The search concerned 11 crystals that contain copper. A mean nearest-neighbour distance of 2.5226 Å, with a tolerance of 0.0200 Å, was to be found, and the candidates were calculated one at a time at the PBEsol level with VASP 6.6.1. For all candidates, the mean atomic mass was known beforehand. The values are given below.

| candidate | structure | mean atomic mass (u) |
|---|---|---|
| Al5Cu4Ir3 | Cmm2 | 80.48 |
| GaCu2Au | Heusler | 98.45 |
| Ba2CuWO6 | I4/mmm | 61.80 |
| TaGaCu2 | Heusler | 94.44 |
| GaCuSn | I4mm | 83.99 |
| Ba2FeCuO6 | Fm-3m | 49.00 |
| CaCu2GeSe4 | I-4 | 69.46 |
| Cu2ClF | P4/mmm | 45.38 |
| AlCuIrRu | P4mm | 95.95 |
| In2Cu | I4/mcm | 97.73 |
| NiCu2Ag | Pmm2 | 73.41 |

Since, for crystals that contain copper, a higher mean atomic mass has mostly been accompanied by a larger mean nearest-neighbour distance in earlier results, candidates are chosen with this in view.

Cu2ClF was calculated first, yielding a mean nearest-neighbour distance of 2.2310 Å. Since the last result was too low, a candidate with a higher mean atomic mass was taken. For CaCu2GeSe4 (69.46 u), 2.4582 Å was obtained. A linear estimate from the last two results indicated a mean atomic mass of about 76.29 u. The nearest remaining candidate, NiCu2Ag (73.41 u), yielded 2.5291 Å. This crystal meets the tolerance and is recorded as the result of the search, which required three runs.